The search for a specified band gap among crystals of space group P3_221

Which of 8 crystals of space group P3_221 has a band gap of 1.342 eV, to within 0.200 eV? To answer this, the band gap is calculated for one candidate at a time, with r2SCAN in VASP. The mean atomic mass is already known for every candidate and is listed in the table below.

| candidate | mean atomic mass (u) |
|---|---|
| SiO2 | 20 |
| HgTe | 164 |
| TiO2 | 27 |
| HfO2 | 70 |
| CO2 | 15 |
| HgSe | 140 |
| SiSe2 | 62 |
| HgS | 116 |

Earlier results for crystals of space group P3_221 show that those with a higher mean atomic mass mostly have a smaller band gap. This guides the choice of the next candidate.

First, HgTe is calculated, giving 0.895 eV.

Since the value falls short of the target, the next candidate should have a lower mean atomic mass. This is HgSe, at 140 u, which yields 1.260 eV.

This is the crystal that was sought, so the search stops after two runs.